# Adjusting share of Nb replaced by W to reach a target density for Nb (bcc)

This search looks for the share of Nb replaced by W at which the density of Nb (bcc) equals 11.445 g/cm³ within 0.500 g/cm³. Each run is a PBEsol calculation in VASP. Only the following settings can be used for a run: 0, 25, 50, 75 and 100 %.

The run at 100 % comes first and gives 19.424 g/cm³. Because the first run, at the end of the range, gave a value that was too high, I could only move in one direction. I chose 75 % and obtained 16.660 g/cm³. A linear estimate from the last two runs puts the target near 28 %, so I run at 25 %, the closest setting available. It gives 11.370 g/cm³. The value is within the tolerance, which completes the search in three runs.